### Finding the shear strain between [001] and [110] that gives TiN (rock salt) the wanted Fermi velocity

The question here is at which shear strain between [001] and [110] the Fermi velocity of TiN (rock salt) reaches 7.062 ×10⁵ m/s, within 0.004 ×10⁵ m/s. Calculations with rev-vdW-DF2 in Quantum ESPRESSO are used to answer it. The available settings are limited to 0, +1.5, +3 and +4.5 %, and no runs are possible between or beyond them.

A first run at 0 % gives 7.091 ×10⁵ m/s. The starting setting sat at the edge of what is available, and the value it produced is too high. That leaves only settings on one side. Running +3 % next gives 7.034 ×10⁵ m/s. From the last two runs, a linear estimate places the target near +1.5 %. The run at +1.5 %, the nearest available setting, gives 7.063 ×10⁵ m/s. This meets the tolerance, and no further runs are needed.